# Search among crystals of four elements for a specified maximum zone-centre phonon frequency without LO shift

Which of 10 crystals of four elements has a maximum zone-centre phonon frequency without LO shift of 388 cm⁻¹, to within 20 cm⁻¹? Candidates are calculated one after another with PET-OMat-S in UPET 0.3.1.

The following table lists the candidates together with their mean atomic mass, which is already known.

| candidate | structure | mean atomic mass (u) |
|---|---|---|
| ZrTi2TaSi4 | Pmm2 | 60.03 |
| CdGeAsN | P3m1 | 68.49 |
| TaCr2WP4 | Amm2 | 74.08 |
| LaNdAl2Si2 | Imm2 | 65.55 |
| ZrSi5Ge3C3 | Pm | 40.46 |
| ZnSi2GeN4 | I-4 | 31.28 |
| AlIn2Sb2As | P3m1 | 95.84 |
| GdYPt2Pb2 | R3m | 175.12 |
| HfCrWC3 | P3m1 | 75.06 |
| MgHfAg2Se4 | P-3m1 | 91.80 |

For crystals of four elements, previous results show a tendency for the maximum zone-centre phonon frequency without LO shift to be lower where the mean atomic mass is higher. This is used to guide the search.

For the first candidate, GdYPt2Pb2, the calculation yields 133 cm⁻¹.

With the value too low, AlIn2Sb2As is chosen next for its lower mean atomic mass of 95.84 u. The calculation returns 300 cm⁻¹.

From the last two results, a linear estimate suggests a mean atomic mass of about 54.06 u. The nearest candidate still available is ZrTi2TaSi4, with a mean atomic mass of 60.03 u. It returns 392 cm⁻¹.

With this result inside the tolerance, the crystal sought has been found after three runs.